### Finding the biaxial strain in the (0001) plane at which WSeS (P6_3mc) reaches a target maximum zone-centre phonon frequency without LO shift

Which biaxial strain in the (0001) plane gives WSeS (P6_3mc) a maximum zone-centre phonon frequency without LO shift of 419 cm⁻¹? We accept results within 1 cm⁻¹. The calculations use VASP with r2SCAN+D3(BJ). The choice is limited to -1, 0, +1 and +2 %. A run at a setting in between is not possible.

At 0 %, the first run gives 423 cm⁻¹.

The result is too high, and one run cannot tell us which way to move. At +1 % we get 419 cm⁻¹. The value matches 419 cm⁻¹ within the tolerance, and no further run is needed.